For Ti2AlN (P6_3/mmc), the biaxial strain in the (0001) plane is changed until the mean nearest-neighbour distance comes to 2.2304 Å, within 0.0010 Å. Method: PBEsol. Program: ABINIT. Runs are available only at -3, -2, -1 and 0 %.

Run 1 at -1 % gives 2.2433 Å. Current value: too high. It is known that stretching a crystal usually moves its atoms apart. That points to -2 %, which gives 2.2366 Å. A straight line through the two latest runs meets the target at about -2.9 %. At -3 %, the nearest setting, the run gives 2.2300 Å. This is within the tolerance. The search ends.